This search concerns Mn3Ni8Pt (P4/mmm). We want its density to come to 9.44 g/cm³, within 0.01 g/cm³, by choosing the biaxial strain in the (001) plane. Each setting is calculated with PBE in VASP. Only a fixed set of settings is available. These are 0, +1.2, +2.4 and +3.6 %.

At +1.2 %, the first run gives 9.61 g/cm³. The last result was too high. The next step follows from the fact that stretching a crystal usually lowers its density. We therefore try +3.6 %. The run gives 9.44 g/cm³. The tolerance is met. The search took two runs in total.